Our task is to find the pressure for which the maximum zone-centre phonon frequency without LO shift of GeO2 (rutile) comes to 884.1 cm⁻¹, allowing a deviation of 3.0 cm⁻¹. The calculations are done with TPSS in VASP 6.6.1. Runs were not possible at arbitrary settings. We could use 0, 3, 6, 9 and 12 GPa and no others.

The first run, at 0 GPa, gives 820.2 cm⁻¹.

We started at the edge of the range of settings. That result was too low, which left only the settings on one side as candidates. Of these, 6 GPa came next, with a result of 854.4 cm⁻¹.

The last two runs define a straight line, and it meets the target at about 11.2 GPa. Since 12 GPa is the nearest setting we can use, we run there and find 885.6 cm⁻¹.

The value is within the tolerance, which completes the search after three runs.